**Tuning the minimum direct gap of BiSbTeSe2 (R3m) through the biaxial strain in the (0001) plane**

To see where the minimum direct gap of BiSbTeSe2 (R3m) comes to 0.352 eV within 0.004 eV, I varied the biaxial strain in the (0001) plane and calculated each case with PBE+D3(BJ) in Quantum ESPRESSO. I can't choose the setting freely. The runs can be done at -1.5, -0.75, 0, +0.75 and +1.5 % and at no other values.

I started at 0 % and got 0.330 eV. The result fell short of the target. I needed a second point to find the direction, so I tried +0.75 %. That gave 0.310 eV. The last two runs, joined by a straight line, point to about −0.82 %. I went with −0.75 %, the closest I could do, which gave 0.352 eV. That falls within the tolerance, so I did not need further runs. It took three runs in all.